The search covers 10 crystals of space group P-6m2 that contain hafnium, and ends when a candidate with a density of 10.706 g/cm³, within 0.200 g/cm³, is found. Each PBEsol calculation is done in VASP.

For each candidate, the mean atomic mass is known in advance:

| candidate | mean atomic mass (u) |
|---|---|
| Hf2TaN3 | 96.7 |
| HfIn2CdO6 | 61.7 |
| HfTi5N6 | 41.8 |
| HfGaP2F | 65.8 |
| ZrHf4Al3 | 110.8 |
| Lu3YZr4Hf8 | 150.4 |
| HfTaNi6 | 88.9 |
| HfNbNi6 | 77.9 |
| Hf2NbMoN4 | 75.2 |
| HfVNi6 | 72.7 |

Candidates are picked using a trend seen in earlier results for crystals of space group P-6m2 that contain hafnium, where a higher mean atomic mass mostly goes with a higher density.

1. Starting with HfGaP2F, the result is 5.874 g/cm³.
2. The result falls short of the target, so a crystal with a higher mean atomic mass is needed. ZrHf4Al3, with 110.8 u, gives 9.447 g/cm³.
3. The value is below the target. The next candidate has a higher mean atomic mass: Lu3YZr4Hf8, at 150.4 u, which gives 10.843 g/cm³.

The search is complete after three runs, as this is the crystal sought.